The search covers 10 crystals of space group P3m1 that contain platinum and seeks a bulk modulus of 172.6 GPa, within 3.0 GPa, using PET-OMat-S in UPET for one candidate after another.

The table below lists the volume per atom for each candidate, taken from earlier calculations.

```json
[
  {"candidate": "Pd3Pt2Ge2Sn3", "volume per atom (Å³)": 20.798},
  {"candidate": "Al3CuPt", "volume per atom (Å³)": 15.744},
  {"candidate": "AlCuPt2", "volume per atom (Å³)": 14.515},
  {"candidate": "CoNi2Cu2Pt", "volume per atom (Å³)": 12.186},
  {"candidate": "CoPt2Mo3Si3", "volume per atom (Å³)": 16.194},
  {"candidate": "Cu3AgPt2", "volume per atom (Å³)": 14.183},
  {"candidate": "Al6NiPt3", "volume per atom (Å³)": 15.707},
  {"candidate": "Al6Ni2CuPt", "volume per atom (Å³)": 14.768},
  {"candidate": "Ni2CuPt", "volume per atom (Å³)": 12.564},
  {"candidate": "NiPtRu2", "volume per atom (Å³)": 13.645}
]
```

In earlier results for crystals of space group P3m1 that contain platinum, the bulk modulus is mostly lower when the volume per atom is larger. The candidates are chosen with this in mind. Starting with Al6Ni2CuPt, the search obtains 127.3 GPa. The result falls short of the target. The search moves to a smaller volume per atom and takes Ni2CuPt (12.564 Å³), which gives 192.5 GPa. By a linear estimate, the target corresponds to a volume per atom of about 13.237 Å³. Of the candidates left, NiPtRu2 with 13.645 Å³ comes closest and returns 249.0 GPa. NiPtRu2 moves the result away from the target, which shows that the volume per atom alone does not decide the outcome. Since the value lies above the target, the search picks AlCuPt2, whose volume per atom of 14.515 Å³ is larger. It gives 173.0 GPa. With this match, the search concludes after four runs.